At which biaxial strain in the (001) plane does the volume per atom of Si3Ge2Sn (Imm2) reach 23.55 Å³, within 0.03 Å³? We answer this with calculations using PBE in Quantum ESPRESSO 7.5. Runs are available at -1, -0.5, 0, +0.5 and +1 % and at no other settings.

The first run, at +0.5 %, gives 24.00 Å³. It helps to recall that stretching a crystal usually gives it more volume. With the value too high, this points us toward -0.5 %, which gives 23.70 Å³. A linear estimate from the last two runs points to about -1.00 %. The nearest setting available is -1 %, and there the result is 23.55 Å³. That result is close enough to 23.55 Å³, and we can stop.